### Determination of the strain along [111] under uniaxial stress at which CrN (rock salt) attains a prescribed Fermi velocity

For CrN (rock salt), the strain along [111] under uniaxial stress is sought at which the Fermi velocity equals 2.27 ×10⁵ m/s within a tolerance of 0.01 ×10⁵ m/s. The calculations are done with PBE in CP2K. Only the settings -3, -2, -1 and 0 % are available for the runs.

A first run is made at 0 %. It gives 2.23 ×10⁵ m/s. The first run, at the extreme setting, gave a value that was too low, which leaves only one direction open. The run at -1 % comes next and yields 2.24 ×10⁵ m/s. The last step went in the right direction but not far enough, so the next run is made further on, at -2 %. It gives 2.28 ×10⁵ m/s. The target is thus met within the tolerance, and the search concludes after three runs.